We look for the biaxial strain in the (0001) plane that gives SnC (P6_3mc) a minimum direct gap of 0.840 eV, within 0.010 eV, using PBE+D3 calculations in ABINIT. Before these calculations, the crystal structures were relaxed with PBEsol. The available runs cover -1.6, -0.8, 0, +0.8 and +1.6 % and nothing in between.

We start at -0.8 % and obtain 0.898 eV. The result lies above the target, and one run cannot tell whether to raise or lower the setting. A second run at +0.8 % probes this and gives 0.811 eV. Drawing a straight line through the last two points puts the target near +0.27 %. The closest setting we can use is 0 %, and it yields 0.867 eV. The result for 0 % and the result for +0.8 % lie on either side of 0.840 eV, and these two settings are neighbours, so nothing in between is available. Neither value is within the tolerance. The closest is 0.867 eV, obtained with 0 %, and a straight line between the two results reaches the target at about +0.39 %.

The table below lists every run described above, in the order in which it was made.

```
strain (%)  minimum direct gap (eV)
-0.8                          0.898
0.8                           0.811
0                             0.867
```